### The basal-plane phonon-limited resistivity at 300 K of TiCu (P4/nmm) and the biaxial strain in the (001) plane needed to reach a given value

The question for TiCu (P4/nmm) is this: at which biaxial strain in the (001) plane does its basal-plane phonon-limited resistivity at 300 K come to 16.78 μΩ cm, within 0.10 μΩ cm? Calculations with PBEsol in the unnamed plane-wave code will tell us. We should keep in mind that runs are possible only at 0, +1, +2 and +3 %.

At 0 %, the first calculation gives a value of 15.21 μΩ cm. The first run was made at one end of the range of settings, and its value came out too low. Only settings on one side of it are left to try, so we turn next to +1 %, which gives 16.04 μΩ cm.

The straight line through the two most recent runs crosses the target at about +1.9 %. Taking the closest available setting, +2 %, we find 16.53 μΩ cm. We are moving in the right direction but have not gone far enough. Continuing to +3 %, we obtain 17.07 μΩ cm. Between the neighbouring settings +2 % and +3 % the result passes through the target of 16.78 μΩ cm, but neither of them lands within the tolerance. The best we can offer is +2 %, at 16.53 μΩ cm. A straight line through the two results suggests that the target corresponds to roughly +2.5 %.